Worked example: choosing from crystals of space group P2_1/c by minimum direct gap

Among 9 crystals of space group P2_1/c, which one has a minimum direct gap equal to 4.186 eV, to within 0.200 eV? We answer this by calculating the minimum direct gap of candidates in turn, using PBE0@PBE in GPAW 26.7.0. Before these calculations were made, each structure was relaxed using PBE.

The table lists the candidates together with their mean atomic masses, which are already known.

| candidate | mean atomic mass (u) |
|---|---|
| LaAgTeSe | 113 |
| HfSe2 | 112 |
| YNbO4 | 41 |
| HfS2 | 81 |
| ZnGeN2 | 42 |
| SnPS3 | 49 |
| BaGa2As2 | 85 |
| HfO2 | 70 |
| ZrO2 | 41 |

Earlier results for crystals of space group P2_1/c show that those with a higher mean atomic mass mostly have a smaller minimum direct gap. We use this to guide the choice.

We begin with HfO2, and its minimum direct gap is found to be 6.672 eV. Since the value is too high, we choose LaAgTeSe, with a higher mean atomic mass of 113 u, and obtain 2.039 eV. From a linear estimate, a mean atomic mass of about 93 u should hit the target. Of the remaining crystals, BaGa2As2 is closest at 85 u, and its result is 2.487 eV. Since the value is too low, we choose HfS2, with a lower mean atomic mass of 81 u, and obtain 2.790 eV. The search closes without a result. Both the rule used to choose candidates and the values computed so far point to a mean atomic mass in the interval from 70 u to 81 u, and no candidate left untested lies in it. Of the crystals examined, HfS2 came closest, at 2.790 eV.